# Dependence of the lattice parameter a of Al2Ga4P3N3 (P3m1) on the pressure

The question is at which pressure the lattice parameter a of Al2Ga4P3N3 (P3m1) reaches 3.43 Å, within 0.01 Å. Calculations with PBEsol in VASP 6.6.1 provide the answer. Only the settings 0, 3, 6 and 9 GPa can be examined, as the runs are restricted to these values.

Starting at 0 GPa, the calculation gives 3.50 Å. It is known that pressure usually shortens the lattice parameters. As the result so far was too high, the search continued with 6 GPa, yielding 3.44 Å. This is close enough to the target of 3.43 Å, and the search ended after two runs.